The target is a maximum zone-centre phonon frequency without LO shift of 412.21 cm⁻¹, within 20.00 cm⁻¹. The candidates are 14 crystals of space group Cm. They are calculated one after the other with PBE in VASP 6.6.1. The following table gives the mean atomic mass, known in advance, for all candidates:

```
candidate    mean atomic mass (u)
Cd3HgSe2S2                  94.99
ScAlIn2N4                   44.70
Mg2Zn2TeSe3                 67.99
Mg2Cd2TeSe3                 79.74
GaIn4Sb5                   113.78
AlGa2InSb4                  96.04
Mg2Hg2TeSe3                101.79
MgGeO3                      28.99
Ca2Mg4Bi3As                 87.92
ZnCd3Te2Se2                101.97
BiSb3Te5Se                 129.12
Al2InAsP2                   50.94
Cd2Hg2Te3Se                135.97
Zn3CdSeS3                   60.46
```

Among crystals of space group Cm, those with a higher mean atomic mass mostly have a lower maximum zone-centre phonon frequency without LO shift. We use this trend to choose the next candidate. First comes Cd3HgSe2S2. The calculated maximum zone-centre phonon frequency without LO shift is 257.43 cm⁻¹. The value falls short. A lower mean atomic mass should help, so Mg2Zn2TeSe3 (67.99 u) is next. It gives 288.59 cm⁻¹. This is too low. The next candidate should have a lower mean atomic mass. ScAlIn2N4, at 44.70 u, gives 620.64 cm⁻¹. By a linear estimate, the target corresponds to a mean atomic mass of about 59.32 u. Among those left, Zn3CdSeS3 (60.46 u) is closest. The calculation gives 306.46 cm⁻¹. A linear estimate from the last two results points to a mean atomic mass of about 55.16 u. The closest candidate left is Al2InAsP2, with 50.94 u. Its result is 424.23 cm⁻¹. Its result meets the target of 412.21 cm⁻¹. This crystal is the answer.